Calculations with MS0, performed in VASP, were used to establish at which biaxial strain in the (0001) plane the band gap of AlAgS2 (P6_3/mmc) came to 2.44 eV within a tolerance of 0.01 eV. Runs were possible only at the following settings: 0, +1, +2 and +3 %.

Starting at +3 %, the calculation gave a value of 2.49 eV.

Because the opening run sat at an extreme of the range and its result exceeded the target, the search continued from the one side left open. Setting +2 % was tried next and yielded 2.44 eV.

This met the target of 2.44 eV within the tolerance, and no further runs were made.